This section looks for a minimum direct gap of 4.5 eV, within 0.2 eV, among 9 crystals of space group Cc. We compute the minimum direct gap of each candidate separately, with PBE in Quantum ESPRESSO 7.5. All structures were first relaxed with PBEsol. The calculations here used those structures. For all candidates, the mean atomic mass is known in advance. It is given below.

| candidate | mean atomic mass (u) |
|---|---|
| SnCO4 | 32 |
| In3AsP2 | 80 |
| Al3AsP2 | 36 |
| HfSiN2O | 50 |
| GeCO4 | 25 |
| Ga3AsP2 | 58 |
| GaAgTeSe | 96 |
| SiCO4 | 17 |
| Ge2PNO | 41 |

Earlier work on crystals of space group Cc shows a trend. A higher mean atomic mass mostly comes with a smaller minimum direct gap. The next candidate is chosen with this in mind. The first candidate is Al3AsP2. Its minimum direct gap comes out at 1.7 eV. This is too low. So a crystal with a lower mean atomic mass is next: SiCO4, with a mean atomic mass of 17 u. It gives 7.0 eV. A straight line through the last two results puts the target at a mean atomic mass of about 26 u. Of the crystals left, GeCO4 comes nearest, with 25 u. It gives 4.5 eV. This crystal meets the target of 4.5 eV. No more candidates need testing.